Among 11 crystals that contain hafnium, I look for an electronic permittivity of 4.8 within 0.2. Each candidate is calculated in turn with PBE in VASP.

For each candidate, earlier calculations provide the band gap, which I list below.

\begin{tabular}{lr}
\hline
candidate & band gap (eV) \\
\hline
Hf2SN2 (P6\_3/mmc) & 0.904 \\
Li2HfMoO6 (R3) & 2.493 \\
Mg4HfSiO8 (C2/m) & 3.296 \\
HfSiC2 (R3m) & 1.257 \\
BaSrHf2O6 (Imm2) & 3.845 \\
ZrHfO4 (I4\_1/a) & 4.280 \\
Hf2N2O (Cmc2\_1) & 3.322 \\
ZrHfO4 (P2\_1/m) & 4.231 \\
Zr2HfTiO8 (Cmmm) & 2.490 \\
BaSr2HfTi2O9 (P-3m1) & 2.168 \\
HfAl2GeO6 (P4/mmm) & 2.038 \\
\hline
\end{tabular}

For crystals that contain hafnium, earlier results indicate that the electronic permittivity is mostly lower where the band gap is larger. This guides my choice. I start with Hf2SN2, whose electronic permittivity comes out as 8.6. The result exceeds the target. I therefore choose Li2HfMoO6, whose band gap is larger at 2.493 eV, and obtain 5.6. The last two results, joined by a straight line, place the target at a band gap of roughly 2.917 eV. I take Mg4HfSiO8, whose band gap of 3.296 eV is closest, and obtain 3.4. For a target of 4.8, the results so far narrow the expected band gap to the interval from 2.493 eV to 3.296 eV. None of the untried candidates lies within this interval, and the search therefore ends without a hit. The best result, obtained for Li2HfMoO6, was 5.6.